### Which value of the pressure brings ZnSiN2 (Pna2_1) to the wanted lattice parameter b

My goal was a lattice parameter b of 6.2569 Å for ZnSiN2 (Pna2_1), within 0.0080 Å, by adjusting the pressure. I did the calculations in VASP at the r2SCAN level. Of all the settings, only 0, 5, 10, 15 and 20 GPa are open to me for runs.

Starting at 5 GPa, I got a value of 6.2090 Å.

The value so far was too low. Since pressure usually shortens the lattice parameters, I knew which side to go to, and the next run at 0 GPa gave 6.2576 Å. This meets the target of 6.2569 Å within the tolerance, and I ended the search after two runs.